We searched 12 crystals of space group P6/mmm for one with a density of 4.22 g/cm³ (within 0.60 g/cm³). Candidates were calculated one after another with revPBE in VASP.

The mean atomic mass was already known for every candidate and is listed below.

| candidate | mean atomic mass (u) |
|---|---|
| Ta | 180.9 |
| Be | 9.0 |
| Ti | 47.9 |
| Pd | 106.4 |
| Re | 186.2 |
| Cd | 112.4 |
| Ge | 72.6 |
| Al | 27.0 |
| Ca | 40.1 |
| Pb | 207.2 |
| Cs | 132.9 |
| Sr | 87.6 |

We used a trend from earlier results for crystals of space group P6/mmm: those with a higher mean atomic mass mostly have a higher density.

The search began with Pd. Its density was 11.08 g/cm³. Too high. The next candidate, Ca, had a lower mean atomic mass of 40.1 u and came out at 1.50 g/cm³. A linear estimate gave about 58.9 u for the mean atomic mass. The closest candidate left was Ti, with 47.9 u, and it came out at 4.54 g/cm³. It was within the tolerance, so this crystal was the one sought and the search stopped.